The goal is a minimum direct gap of 1.67 eV for CaGaSiH (P3m1), give or take 0.03 eV. The question is what biaxial strain in the (0001) plane gets there. We use r2SCAN calculations in VASP 6.6.1 to find out. Runs were possible at a fixed set of settings only. These were -3, -1.5, 0, +1.5 and +3 %.

We start at 0 %. The result is 1.55 eV. This falls short of the target. A single run cannot show the trend, so we test +3 %. It gives 1.24 eV. Draw a straight line through the last two points. It reaches the target near -1.2 %. At -1.5 %, the nearest option, the result is 1.69 eV. This is close enough to the target of 1.67 eV. The search stops after three runs.